The goal is to find, among 12 crystals of two elements, a crystal whose bulk modulus is 188 GPa to within 9 GPa. The bulk modulus was computed with r2SCAN in the unnamed plane-wave code, candidate by candidate. These are the mean nearest-neighbour distance values from earlier calculations, one per candidate:

<table>
<tr><th>candidate</th><th>structure</th><th>mean nearest-neighbour distance (Å)</th></tr>
<tr><td>Al3Cu</td><td>C2/m</td><td>2.6605</td></tr>
<tr><td>TaB</td><td>rock salt</td><td>2.2917</td></tr>
<tr><td>NiW</td><td>P4/mmm</td><td>2.6391</td></tr>
<tr><td>AlNi2</td><td>I4/mmm</td><td>2.4310</td></tr>
<tr><td>ScAl3</td><td>Cu3Au type</td><td>2.8887</td></tr>
<tr><td>Be12Pt</td><td>I4/mmm</td><td>2.1549</td></tr>
<tr><td>HfB2</td><td>P6/mmm</td><td>2.0441</td></tr>
<tr><td>CaPd</td><td>CsCl type</td><td>3.0347</td></tr>
<tr><td>CsBi2</td><td>cubic Laves</td><td>3.6588</td></tr>
<tr><td>ScAl</td><td>CsCl type</td><td>2.9181</td></tr>
<tr><td>SnTe</td><td>rock salt</td><td>3.1852</td></tr>
<tr><td>Ta3Sn</td><td>Pm-3n</td><td>2.7246</td></tr>
</table>

For crystals of two elements, earlier results suggest that those with a larger mean nearest-neighbour distance mostly have a lower bulk modulus. That helps narrow down which candidate to try. ScAl comes first, at 82 GPa. Too low. Moving to a smaller mean nearest-neighbour distance, the next candidate is AlNi2 (2.4310 Å), which gives 190 GPa. This one meets the target of 188 GPa, so the search ends here after two runs.